## Search among crystals that contain bismuth for a target effective electron mass

This section describes a search among 12 crystals that contain bismuth for an effective electron mass of 1.57 mₑ, with a tolerance of 0.06 mₑ. Calculations are performed with r2SCAN in VASP 6.6.1, one candidate at a time. Below, each candidate is listed with its band gap from earlier calculations.

| candidate | band gap (eV) |
|---|---|
| LiSn2BiO6 (R3) | 2.6 |
| Ag3BiS3 (R3c) | 1.1 |
| TlBiSe2 (R-3m) | 0.5 |
| LiTi2BiO6 (R3) | 3.0 |
| Ca4BiSbO (Cmcm) | 1.2 |
| Al2In2BiAs3 (Pm) | 0.3 |
| SnPbBiSbCl2O4 (Amm2) | 2.4 |
| Ba4BiPO (I4mm) | 0.9 |
| KBiO2 (R-3m) | 1.2 |
| Ba2Ca2BiPS (I4mm) | 0.7 |
| ZrCoBi (half-Heusler) | 1.1 |
| Bi2Se2ICl (Pmn2_1) | 1.8 |

Candidates are selected using a trend found in earlier results for crystals that contain bismuth: those with a larger band gap mostly have a larger effective electron mass.

As the first candidate, Ag3BiS3 is calculated, and its effective electron mass comes out as 0.44 mₑ.

The last result falls short of the target. A candidate with a larger band gap is therefore calculated: LiTi2BiO6 (3.0 eV), which yields 1.60 mₑ.

This is within the tolerance around the target of 1.57 mₑ, so this crystal is the one sought. The search is ended after two runs.